**Biaxial strain in the (001) plane needed for a target strain normal to the plane in GaPN2O (Cm)**

The biaxial strain in the (001) plane giving GaPN2O (Cm) a strain normal to the plane of -0.91 % (within 0.10 %) is sought. Each run uses PBEsol in VASP 6.6.1. Runs are available only at -3, -1.5, +1.5 and +3 %.

Initial setting -1.5 %, result 0.51 %.

Because a crystal that is stretched in a plane usually gets thinner across it, a value that is too high calls for a step toward +3 %. Run at +3 %: -0.92 %.

This is within the tolerance around the target of -0.91 %, so the search ends here after two runs.

Interpolation between the bracketing runs gives about +2.97 % for -0.91 %.